The target is a density of 5.1 g/cm³, within 0.2 g/cm³. The candidates are 8 crystals that contain vanadium. One candidate at a time is calculated with PET-MAD-S 1.6 in UPET. The mean atomic mass of each candidate is already known. The table lists it.

| candidate | structure | mean atomic mass (u) |
|---|---|---|
| HfV2H4 | I4_1/a | 40.63 |
| TaVS5 | Cmmm | 56.03 |
| TaVO5 | Pmm2 | 44.56 |
| HfNbV4 | R-3m | 79.19 |
| VIr3 | Cu3Au type | 156.90 |
| Ta2NbV2C5 | Cm | 61.67 |
| V2PC | P4/mmm | 36.22 |
| TiVSi3Ge | C2 | 42.62 |

Earlier results for crystals that contain vanadium show a trend. Those with a higher mean atomic mass mostly have a higher density. This guides the choice of candidate.

First, Ta2NbV2C5 is calculated. It gives 9.9 g/cm³. This is above the target. The next candidate should have a lower mean atomic mass. The choice is V2PC (36.22 u), which gives 5.2 g/cm³. This crystal is the one that was looked for.